**Finding the thickness of a hydrogen-capped film with (110) faces that gives Ge (diamond) a chosen ionisation energy**

Which thickness of a hydrogen-capped film with (110) faces gives Ge (diamond) an ionisation energy of 4.895 eV, to within 0.030 eV? PBE+D3(BJ) runs in CP2K settle this. Only the settings 4, 8, 12.1 and 16.1 Å are available for runs.

At 16.1 Å the first run gives 4.301 eV. With the first run at the edge of the range already too low, the remaining candidates all lie on one side. The next is 8 Å, with 4.444 eV. Since the last step fell short, the search goes on to 4 Å, which gives 4.902 eV. That is within the tolerance. The search stops here, after three runs.